The search covers 14 crystals of four elements and seeks a formation energy of -2.764 eV/atom, within 0.090 eV/atom. The formation energy of each candidate is calculated separately with r2SCAN in VASP 6.6.1. For each candidate, the mean nearest-neighbour distance is known from earlier calculations and is given below.

| candidate | mean nearest-neighbour distance (Å) |
|---|---|
| Ni3IrSi2Ge2 (Pm) | 2.332 |
| CuSiSbS (R3m) | 2.293 |
| Zn2GaAgS4 (Ama2) | 2.315 |
| AlIn5As2P4 (P3m1) | 2.524 |
| Al2GaIn3N6 (P3m1) | 1.989 |
| Mg6TeSeO12 (R-3) | 1.904 |
| GaCd2AgO4 (Aem2) | 1.994 |
| Ac4CdHgGe2 (R-3m) | 3.428 |
| Al2GaInSb4 (P1) | 2.683 |
| CsCaIBr2 (P4/mmm) | 3.145 |
| Zn2SiGeP4 (Pc) | 2.284 |
| Ti2SiGeO8 (Imm2) | 1.838 |
| TiTaNbN3 (C2/m) | 2.144 |
| Ba2WTeO8 (I-4) | 1.965 |

Within crystals of four elements, earlier results link a larger mean nearest-neighbour distance to a higher formation energy in most cases. The candidates are chosen accordingly.

The calculation for GaCd2AgO4, taken first, yields -1.240 eV/atom. Because the result is too high, Ti2SiGeO8 is calculated next. Its mean nearest-neighbour distance of 1.838 Å is smaller, and it yields -2.809 eV/atom. This is the crystal that was looked for, and the search ends.